# Searching crystals that contain magnesium for a given minimum direct gap

There are 11 crystals that contain magnesium to choose from. We look for one with a minimum direct gap of 6.771 eV, within 0.200 eV, calculating one candidate at a time with HSE06@PBE in GPAW. The calculations start from structures relaxed with another method, PBEsol. The candidates and their known mean atomic masses appear in the table.

| candidate | structure | mean atomic mass (u) |
|---|---|---|
| MgTe2 | Pa-3 | 93.17 |
| Sr2MgMoO6 | I4/m | 39.15 |
| MgCdTe2 | P3m1 | 97.98 |
| MgNb2O6 | P2/c | 34.01 |
| MgZnO2 | R-3m | 30.42 |
| MgPb2SeS2 | P-3m1 | 96.97 |
| Mg6WSO12 | R-3 | 27.69 |
| MgF2 | fluorite | 20.77 |
| Mg2SiGeO6 | Cm | 24.53 |
| MgCd5TeSe5 | Cm | 92.40 |
| MgSiN2 | R-3m | 20.10 |

Among crystals that contain magnesium, a higher mean atomic mass has in earlier results mostly gone together with a smaller minimum direct gap. The search draws on this tendency. A first calculation for MgZnO2 gives a minimum direct gap of 4.844 eV. Too low a result points to a crystal with a lower mean atomic mass. The choice is MgSiN2, with 20.10 u. It yields 6.664 eV. With this result the target is met within the tolerance. This crystal is the answer, and the search took two runs.